**Finding a chosen formation energy among crystals that contain zirconium**

The target is a formation energy of -2.553 eV/atom, within 0.100 eV/atom. There are 14 crystals that contain zirconium to choose from. Candidates are calculated one by one, using PBE in Quantum ESPRESSO. The mean nearest-neighbour distance of every candidate is known from earlier calculations. Here they are.

```
candidate  structure  mean nearest-neighbour distance (Å)
Y2ZrZnO6      P2_1/c                                 2.10
ZrNbN2         P-3m1                                 2.24
ZrHfO4          R-3m                                 2.20
ZrMnOsMo       I-4m2                                 2.73
ZrTiSi2       Pmc2_1                                 2.55
Zr5C2N3         R-3m                                 2.31
ZrTaF6         Fm-3m                                 2.07
Zr3HfC3N        Amm2                                 2.33
Zr3VN           Cmcm                                 2.40
LaZrNO2         Pmma                                 2.16
Zr2SiPb       Pmn2_1                                 2.77
ZrTiNb2O8      I-42m                                 1.97
Sr2ZrRuO6       I4/m                                 2.14
Zr2Nb3N5        R-3m                                 2.23
```

The choice is guided by earlier results. In crystals that contain zirconium, the mean nearest-neighbour distance and the formation energy mostly rise together. A larger mean nearest-neighbour distance points to a higher formation energy.

The first calculation is for Y2ZrZnO6. It gives a formation energy of -3.053 eV/atom.

That is too low. So the next crystal should have a larger mean nearest-neighbour distance. The choice is Zr2Nb3N5, with a mean nearest-neighbour distance of 2.23 Å. It gives -1.306 eV/atom.

Draw a straight line through the last two results. It reaches the target near a mean nearest-neighbour distance of 2.14 Å. The closest remaining candidate is Sr2ZrRuO6, with 2.14 Å. Its result is -2.551 eV/atom.

This crystal meets the target of -2.553 eV/atom. The search is complete.